The question is at which strain along [001] under uniaxial stress the mean nearest-neighbour distance of Mg7Ta (Fm-3m) reaches 3.088 Å, within 0.002 Å. This is answered by calculations with PBE in VASP 6.6.1. Apart from 0, +1, +2 and +3 %, no settings are accessible to the runs.

A first calculation was made at +2 %, giving 3.078 Å. The value is below the target. Since a single run does not show which way to go, a second one was made at +1 %, giving 3.089 Å. With this, the tolerance is satisfied and the search was stopped.